For Ti (P6/mmm), the volume per atom depends on the strain along [1-100] under uniaxial stress. This search finds the strain along [1-100] under uniaxial stress that gives a volume per atom of 16.62 Å³, within 0.02 Å³. The calculations are done with SG4 in VASP. Calculations are restricted to the settings -2.4, -1.2, 0, +1.2 and +2.4 %.

A first calculation is made at 0 %. It returns 16.53 Å³. The current value is too low. It is known that stretching a crystal usually gives it more volume. The search therefore moves to +1.2 %, which gives 16.62 Å³. The result is close enough to the target. The search finishes after two runs.